This section looks for the biaxial strain in the (001) plane at which Ti3SiO8 (P2/m) has a minimum direct gap of 2.79 eV. A deviation of 0.01 eV is allowed. The calculations use HSE03 in VASP 6.6.1. These calculations start from structures that had already been relaxed with PBEsol. Results can be computed for -3.6, -2.4, -1.2 and 0 %, but not for any other setting.

The first calculation is at -2.4 %. The result is 2.86 eV. This is too high. One result is not enough to tell which way to change the setting. I therefore tried -3.6 %, which gives 2.97 eV. A straight line through the last two runs reaches the target at about -1.6 %. The nearest available setting is -1.2 %. It gives 2.78 eV. The target of 2.79 eV is met within the tolerance. The search took three runs.